We are looking among 13 crystals that contain carbon for one with a Young's modulus of 222 GPa, give or take 10 GPa. Each candidate is calculated separately with PET-MAD-S 1.6 in UPET. For each candidate, the volume per atom is already known from earlier calculations, as listed here.

```
candidate  structure  volume per atom (Å³)
Mg3GaC         Pm-3m                 16.68
Y2Hf3PC4         R3m                 14.99
TaNb2CN2        Imm2                 11.03
ZrVCN         P4/mmm                 11.00
NbMoSiC          R3m                 13.49
MoGeC2           R3m                 12.46
TaNbCN          Imm2                 11.21
VMoC2           Pmma                  9.91
Si10Ge5C          P1                 19.39
ZrHf4CN4        Imm2                 11.94
HfSi2C3         P3m1                 12.16
Hf2Ti6CN3       C2/m                 13.24
Ta5NbC6        P-3m1                 11.13
```

The choice follows a trend seen for crystals that contain carbon. Earlier results show that a larger volume per atom mostly comes with a lower Young's modulus. Starting with Si10Ge5C, we get 143 GPa. Since that is too low, we choose Mg3GaC, with a smaller volume per atom of 16.68 Å³, and obtain 97 GPa. The result for Mg3GaC moved away from the target, against the rule of thumb, so volume per atom is not all that counts. We continue. Since that is too low, we choose NbMoSiC, with a smaller volume per atom of 13.49 Å³, and obtain 227 GPa. So this crystal is the one we were looking for.